Screening crystals that contain tungsten for a target density

The task is to identify, among 11 crystals that contain tungsten, one with a density of 6.8 g/cm³ within 0.1 g/cm³. Calculations with GFN1-xTB in tblite 0.8.0 are carried out for one candidate at a time.

The mean atomic mass of each candidate is already known and is listed in the following table.

```
candidate   structure  mean atomic mass (u)
W2Mo2SeS7        P3m1                  71.9
ZrTaW2S8         Pmm2                  74.7
NbW3S8       P6_3/mmc                  75.1
NbWMo2S8         Imm2                  60.4
W2Mo2Se5S3         Pm                  87.6
W3MoSe8          Pmm2                 106.6
WMoS4              Pm                  68.0
TaW2MoS8           P1                  75.1
TaW6           I4/mmm                 183.4
W2Se3S             Cm                 106.1
W2SeS3           P3m1                  90.5
```

Among crystals that contain tungsten, earlier results indicate that a higher mean atomic mass mostly goes with a higher density. The selection of candidates is guided accordingly. The first candidate is ZrTaW2S8, whose density comes out as 7.0 g/cm³. Since the value exceeds the target, the next candidate was chosen with a lower mean atomic mass. This is W2Mo2SeS7, at 71.9 u, and the result was 6.8 g/cm³. This crystal is therefore the one sought, and the search is concluded after two runs.